Setting the minimum direct gap of Mg2SeS (P-4m2) by varying the strain along [100] under uniaxial stress

The aim here is to find the strain along [100] under uniaxial stress at which the minimum direct gap of Mg2SeS (P-4m2) comes to 3.40 eV, within 0.01 eV. Each step is an r2SCAN calculation run in VASP. Since calculations could be done at -3, -2, -1 and 0 % only, the question must be answered among these values.

The first run, at 0 %, gives 3.48 eV. Too high at the outermost setting: the remaining candidates all lie on one side. Moving to -1 %, we obtain 3.44 eV.

The linear estimate from the last two runs is about -2.0 %. The nearest setting we can use is -2 %, giving 3.40 eV. The result is therefore acceptable and no further runs are needed.